**Dependence of the band gap of TaNbO5 (P2/m) on strain along [010] under uniaxial stress**

Calculations with PBEsol in Quantum ESPRESSO 7.5 are used to find the strain along [010] under uniaxial stress at which TaNbO5 (P2/m) attains a band gap of 2.758 eV, to within 0.008 eV. Calculations are available only at the settings -2.25, -1.5, -0.75 and 0 %.

A first calculation at 0 % yields 2.681 eV.

The value from the first run, made at the end of the available range, is too low. The search accordingly moves to the settings that remain on one side, beginning with −0.75 %, which gives 2.740 eV.

The value moved toward the target without reaching it, and the search continues further at −1.5 %, which gives 2.781 eV.

No available setting meets the target within the tolerance. The target of 2.758 eV lies between the results for the neighbouring settings −1.5 % and −0.75 %, but neither result is close enough. The nearest is −0.75 %, with 2.740 eV, and a linear interpolation between the two reaches the target at about −1.08 %.

The runs are summarized below in the sequence in which they were made.

| strain (%) | band gap (eV) |
|---|---|
| 0 | 2.681 |
| −0.75 | 2.740 |
| −1.5 | 2.781 |